# Locating the biaxial strain in the (001) plane that gives Nb4W3Mo (Pm) a chosen volume per atom

The aim is to find the biaxial strain in the (001) plane at which the volume per atom of Nb4W3Mo (Pm) reaches 16.58 Å³, to within 0.03 Å³. Calculations with r2SCAN in VASP are used for this. The choice of setting is confined to -4.5, -3, -1.5 and 0 %.

The first run, at 0 %, gives 16.75 Å³. −3 % is chosen next because the value is too high and stretching a crystal usually gives it more volume. It gives 16.42 Å³. Drawing a straight line through the last two results gives about −1.5 %, so the next run is at −1.5 %, the nearest setting. It gives 16.58 Å³. That meets the target of 16.58 Å³ within the tolerance, and the search stops after three runs.